**Tuning the mean nearest-neighbour distance of Ti3Pt3SiGe2 (I-4m2) by varying the biaxial strain in the (001) plane**

Using PBE in CP2K, we searched for the biaxial strain in the (001) plane at which the mean nearest-neighbour distance of Ti3Pt3SiGe2 (I-4m2) came to 2.6116 Å, within 0.0020 Å. We were able to run the calculations at 0, +1.5, +3 and +4.5 % and at no other settings.

The first setting tried was +3 %, and the result was 2.5979 Å. At this point the value was too low. From physics, stretching a crystal usually moves its atoms apart. Following this, +4.5 % was run next and gave 2.6122 Å.

This result was close enough to the target of 2.6116 Å, and the search was stopped after two runs. By interpolating between the runs, I estimated that exactly 2.6116 Å would be reached at about +4.44 %.